# The biaxial strain in the (0001) plane required for a target maximum zone-centre phonon frequency without LO shift of InSb (wurtzite)

The task is to find the biaxial strain in the (0001) plane at which InSb (wurtzite) has a maximum zone-centre phonon frequency without LO shift of 174 cm⁻¹, within 1 cm⁻¹, using PBE in GPAW. Calculations are available only at the following settings: -1.6, -0.8, 0, +0.8 and +1.6 %.

Starting at -0.8 %, the value comes out as 171 cm⁻¹. The result lies below the target, and one run cannot show which way to move. The run at 0 % gives 168 cm⁻¹. A straight line through the two latest runs gives about -1.60 %. Rounded to the nearest setting, -1.6 %, the run yields 174 cm⁻¹. This is within the tolerance, which ends the search after three runs.